A numerical search through crystals that contain arsenic for a wanted Debye temperature

Which of 11 crystals that contain arsenic has a Debye temperature of 221.4 K, within 7.0 K? I calculate the Debye temperature candidate by candidate with r2SCAN in GPAW. For each candidate the mean nearest-neighbour distance is available from earlier calculations and is listed here.

| candidate | mean nearest-neighbour distance (Å) |
|---|---|
| ZnSiSbAs (I2_12_12_1) | 2.47 |
| Al4Bi2SbAs (P-42m) | 2.60 |
| GaAs (rock salt) | 2.67 |
| In2CdSnAs2P2 (Fmm2) | 2.57 |
| Ga2CdSnAs4 (I-42m) | 2.52 |
| Ga5BAs6 (P3m1) | 2.36 |
| LiMgAs (half-Heusler) | 2.67 |
| KSnAs (P6_3mc) | 2.92 |
| Cd2GeSnAsP3 (P1) | 2.43 |
| B2SbAs (P-4m2) | 2.15 |
| Al4SbAs3 (P-43m) | 2.50 |

Guide for the search: among crystals that contain arsenic, earlier results show that a larger mean nearest-neighbour distance mostly comes with a lower Debye temperature.

I start with LiMgAs. Its Debye temperature comes out as 447.8 K.

Too high. The next candidate has a larger mean nearest-neighbour distance: KSnAs (2.92 Å). The result is 224.6 K.

That matches the target of 221.4 K within the tolerance, and I stop after two runs.